Matching a set isotopically pure lattice thermal conductivity at 300 K within a group of crystals of space group P3m1

There are 9 crystals of space group P3m1 to choose from. We look for one with an isotopically pure lattice thermal conductivity at 300 K of 23.7 W/(m K), within 1.0 W/(m K). The isotopically pure lattice thermal conductivity at 300 K is calculated with PET-OMAD-S in UPET, one candidate at a time.

We start from known values. The table shows the Debye temperature of each candidate, taken from earlier calculations.

| candidate | elastic Debye temperature (K) |
|---|---|
| AlIn2Sb3 | 220 |
| Ga6Sb2AsP3 | 308 |
| MgZn2S3 | 336 |
| AlIn2P3 | 330 |
| AlIn2As3 | 259 |
| MgBeCdS3 | 303 |
| ZnBeS2 | 472 |
| Zn3HgSe2S2 | 245 |
| Cd2HgSe3 | 163 |

For crystals of space group P3m1, earlier results link two properties. A higher Debye temperature mostly comes with a higher isotopically pure lattice thermal conductivity at 300 K. We pick candidates with this in mind.

Ga6Sb2AsP3 is calculated first. Its isotopically pure lattice thermal conductivity at 300 K is 14.1 W/(m K).

The result is below the target. The next candidate should have a higher Debye temperature. We take MgZn2S3, whose Debye temperature is 336 K. It gives 17.5 W/(m K).

Too low. We move to a higher Debye temperature and choose ZnBeS2 (472 K). The result is 34.8 W/(m K).

Look at the range of Debye temperature that the search points to. It runs from 336 K to 472 K. This range follows from the results so far and from the rule that guided the search. None of the remaining candidates lies in it. Of all crystals tried in the three runs, MgZn2S3 came nearest, at 17.5 W/(m K). So the search ends without finding the wanted crystal.